**Determination of the pressure at which Pt2SiGe (Pmn2_1) attains a target lattice parameter c**

The aim was to find the pressure at which the lattice parameter c of Pt2SiGe (Pmn2_1) reached 5.83 Å within 0.01 Å. This was determined from PBEsol calculations in CP2K 2026.2. The grid of settings comprised 0, 5, 10 and 20 GPa only.

A first calculation was made at 0 GPa and gave 5.99 Å. The run so far had given a value that was too high. The next setting, 5 GPa, was taken on the side indicated because pressure usually shortens the lattice parameters. It yielded 5.94 Å. According to a linear estimate based on the last two runs, the target lay at about 16.0 GPa. The next run was therefore made at 20 GPa, giving 5.82 Å. The result met the target of 5.83 Å within the tolerance, so no further runs were made.